# Screening crystals that contain oxygen by band gap

SCAN calculations in VASP are run on 9 crystals that contain oxygen, one at a time, until one shows a band gap of 5.956 eV within 0.200 eV. Structure relaxation had been done beforehand with PBEsol. Known values of mean atomic mass for all candidates:

```
candidate  structure  mean atomic mass (u)
AgTcO4        I4_1/a                    45
ZnHgO2          P3m1                    74
VMnPb3O8         R3m                    66
Cr2AgBiO8        I-4                    46
MgZrAl2O6     P4/mmm                    27
Li8HfO6          R-3                    22
TaNbB2O8       I-4m2                    35
Ba2CaPbO      P4/mmm                   108
NaLiTa2O6         R3                    49
```

Earlier results for crystals that contain oxygen show that those with a higher mean atomic mass mostly have a smaller band gap. This guides the choice. The first calculation, for AgTcO4, gives a band gap of 1.525 eV. This is too low, so the next candidate has a lower mean atomic mass: Li8HfO6, at 22 u. It gives 6.036 eV. Li8HfO6 gives 6.036 eV and thus meets the target of 5.956 eV.